Finding the biaxial strain in the (001) plane at which Ag (C2/m) reaches a target Fermi velocity

Which biaxial strain in the (001) plane gives Ag (C2/m) a Fermi velocity of 13.802 ×10⁵ m/s, within 0.007 ×10⁵ m/s? Runs with rVV10 in VASP are carried out until this is settled. The setup permits calculations at -2.4, -1.2, 0, +1.2 and +2.4 %, and no other values can be chosen.

A first calculation is made at 0 %. The result is 13.858 ×10⁵ m/s.

Too high so far. To find out which way the value moves, we try +2.4 % and obtain 13.805 ×10⁵ m/s. Since this is within the tolerance, the search is complete.